Tuning the density of BaPbNCl (Pmm2) through the pressure

The density of BaPbNCl (Pmm2) should come to 6.75 g/cm³, within 0.04 g/cm³. Runs with PBEsol in CP2K search for the pressure that gives it. Runs are possible only at 0, 1.5, 3, 4.5 and 6 GPa.

A first run at 0 GPa yields 5.91 g/cm³. The value so far is too low. Since pressure raises the density, the next run uses 3 GPa, which gives 6.38 g/cm³. From the last two runs, a straight line points to about 5.4 GPa. Running at the nearest setting, 6 GPa, gives 6.76 g/cm³. The target, 6.75 g/cm³, is reached within tolerance, so the search ends here after three runs.